Aim of this experiment: find the biaxial strain in the (0001) plane that brings the strain normal to the plane of ZrMoN2 (P-6m2) to -0.463 % (tolerance 0.100 %). Method: PBEsol, as implemented in VASP 6.6.1. Keep in mind that calculations are possible at -1, -0.5, +0.5 and +1 % and at no other settings.

At -0.5 %, the first calculation gives 0.552 %. Known from physics: a crystal that is stretched in a plane usually gets thinner across it. With the current value too high, the search moves to +0.5 % and obtains -0.521 %. This lies within the tolerance around the target of -0.463 %, so the search ends after two runs.